**Finding the biaxial strain in the (0001) plane at which SiPbC2 (P3m1) reaches a target minimum direct gap**

Question: at which biaxial strain in the (0001) plane does the minimum direct gap of SiPbC2 (P3m1) reach 0.48 eV, within 0.02 eV? Calculations with r2SCAN in GPAW answer it. Structure relaxation precedes these calculations and uses PBE. Runs are possible only at -3, -2, -1 and 0 %.

Starting at -1 %, the calculation returns 0.72 eV.

This exceeds the target, but one result cannot say which way to move. A second run at 0 % gives 0.80 eV.

The change goes the wrong way. On the other side, at -2 %, the value is 0.62 eV.

By a straight line through the two latest runs, the target falls at about -3.6 %. The closest setting, -3 %, yields 0.49 eV.

This meets the target of 0.48 eV within the tolerance, and the search stops.